Selecting from crystals of space group Amm2 by mean nearest-neighbour distance

This search asks which of 12 crystals of space group Amm2 has a mean nearest-neighbour distance of 2.588 Å, within 0.030 Å. We calculate the mean nearest-neighbour distance with PBEsol in VASP, one candidate at a time.

The table below lists the mean atomic mass of each candidate, which is already known.

```
candidate      mean atomic mass (u)
K3TaNb2O9                        42
Na3Ta2NbB2O12                    37
YAlInN3                          45
AlGa7Au4                        109
CoRu7                            96
AuPd5Sn2                        121
La2AlSi                          83
KScSn2O6                         42
W3Mo3B2P2                        92
MnNi                             57
TaNbVN3                          61
Sc2AlGaAs4                       61
```

This trend holds for crystals of space group Amm2 in earlier results: as the mean atomic mass gets higher, the mean nearest-neighbour distance mostly gets larger. It guides which candidate comes next. The search begins with Na3Ta2NbB2O12, which gives 1.824 Å. To raise the value, the next candidate is AlGa7Au4, with a higher mean atomic mass of 109 u. It gives 2.619 Å. The last two results, joined by a straight line, point to a mean atomic mass of about 106 u. Of the candidates left, CoRu7 lies closest with 96 u. It gives 2.584 Å. That matches the target of 2.588 Å within the tolerance, and the search ends after three runs.